At what biaxial strain in the (010) plane does the density of ZrHfCo4Si4 (C2/m) reach 7.69 g/cm³, within 0.01 g/cm³? Calculations with r2SCAN in the unnamed plane-wave code answer the question. Runs were possible at a fixed set of values, namely -1, 0, +1 and +2 %.

The search begins at 0 %, which gives 7.79 g/cm³.

A known effect guides the next step: stretching a crystal usually lowers its density. The value so far is too high. So the search moves to +1 %. That run gives 7.69 g/cm³.

This result is close enough to the target of 7.69 g/cm³. The search is over after two runs.